Using PET-OMat-S in UPET, we look for the biaxial strain in the (0001) plane that brings the mean nearest-neighbour distance of FeCo6 (R-3m) to 2.4849 Å, within 0.0005 Å. You may choose only among -0.75, 0, +0.75 and +1.5 %, since no other settings can be run.

We start at 0 %. This gives 2.4810 Å. To correct a value that is too low, we use the fact that stretching a crystal usually moves its atoms apart. This leads to +0.75 %, and the run gives 2.4834 Å.

A linear estimate from the last two runs puts the target near +1.22 %. The nearest setting we can use is +1.5 %. It gives 2.4851 Å. Since this is close enough to 2.4849 Å, the search is complete.